This record asks which of 14 crystals of space group Pnnm has a longitudinal speed of sound of 5.877 km/s, to within 0.100 km/s. The longitudinal speed of sound is calculated for one candidate at a time with PET-OMAD-S in UPET 0.3.1.

For each candidate, the mean nearest-neighbour distance is already known from earlier calculations and is given here.

| candidate | mean nearest-neighbour distance (Å) |
|---|---|
| OsAs2 | 2.443 |
| InSe | 2.648 |
| OsS2 | 2.315 |
| W2C | 2.102 |
| CdCl2 | 2.594 |
| LiAgS2 | 2.435 |
| FeSe2 | 2.327 |
| CaF2 | 2.241 |
| RuAs2 | 2.437 |
| SrCl2 | 2.866 |
| FeS2 | 2.193 |
| CaBr2 | 2.867 |
| InS | 2.521 |
| MgCl2 | 2.476 |

Earlier results for crystals of space group Pnnm show that those with a larger mean nearest-neighbour distance mostly have a lower longitudinal speed of sound, and this guided the choice of candidates.

The first candidate is OsAs2, with a longitudinal speed of sound of 5.216 km/s. Too low. Moving to a smaller mean nearest-neighbour distance, the search takes FeSe2, at 2.327 Å, which returns 5.763 km/s. On a linear estimate the target corresponds to a mean nearest-neighbour distance of about 2.303 Å. Among those left, OsS2 lies closest with 2.315 Å. Its result is 5.934 km/s. This crystal is therefore the one sought, and the search ends here.